**Searching among films that contain magnesium for a target band gap**

Among 13 films that contain magnesium, we look for a band gap of 2.45 eV, within 0.10 eV. The band gap of each candidate is calculated in turn, with PBEsol in VASP 6.6.1. The following table gives the mean nearest-neighbour distance for each candidate, as obtained in earlier calculations.

```
candidate,crystal structure,film,mean nearest-neighbour distance (Å)
MgCdTe2(11-20),P3m1,9.1 Å,2.75
MgAlSi2Sn(11-20),–,"8 Å, Sn at the surface",2.60
Mg2Be4P3N(010),Cm,5.3 Å,1.98
Mg3Zn2In(001),–,"14 Å, In at the surface",2.77
MgSnO3(001),C2/m,12.0 Å,1.97
KMgNiIO6(11-20),P312,10.4 Å,1.95
MgSiO3(100),–,"12 Å, O at the surface",1.71
Mg6Te5Se(10-10),P-3m1,7.1 Å,2.66
LiMg7(11-20),P-6m2,6.3 Å,3.06
MgZn2CdS4(010),Cm,7.8 Å,2.32
MgAgSb(110),half-Heusler,6.9 Å,2.74
MgCdS2(11-20),R3m,6.1 Å,2.41
Mg2Zr5Be3B5(11-20),–,"8 Å, Mg at the surface",2.11
```

For films that contain magnesium, earlier results give a useful rule: the mean nearest-neighbour distance and the band gap mostly move in opposite directions, so a larger mean nearest-neighbour distance points to a smaller band gap. We let this guide the search. We begin with MgSiO3(100), which gives 4.52 eV. Too high. We therefore choose MgZn2CdS4(010), with a larger mean nearest-neighbour distance of 2.32 Å, and obtain 2.52 eV. So this crystal fits the target within the tolerance, and we stop here.